**A wanted minimum direct gap for GaN (wurtzite): finding the right shear strain between [11-20] and [0001]**

At which shear strain between [11-20] and [0001] does the minimum direct gap of GaN (wurtzite) come to 3.479 eV, within 0.010 eV? This is found out here by a series of calculations with evGW0@r2SCAN, carried out in VASP. Before these calculations, the crystal structures had been relaxed with HSE06. Calculations can be run only at the following settings: 0, +1.5, +3 and +4.5 %.

At +3 %, the first run gives 3.411 eV. This value is too low. From a single run it cannot be told in which direction to go, so a second run is made at 0 %. It gives 3.549 eV. From the last two runs, a straight line gives about +1.5 % for the target. The closest available setting, +1.5 %, is chosen, and 3.473 eV is found. This is within the tolerance, so the search is complete.